At which thickness of a film with (001) faces does the ionisation energy of CaF2 (Pnma) reach 8.1 eV, within 0.1 eV? Calculations with PBEsol in Quantum ESPRESSO 7.5 answer this. The available settings are 3.5, 7, 10.4 and 13.9 Å, and no others.

The first run is at 13.9 Å. It gives 7.7 eV. Run one used an end setting and came out too low. That leaves settings on one side only. Next is 7 Å, which gives 8.1 eV. This is within the tolerance. The search ends.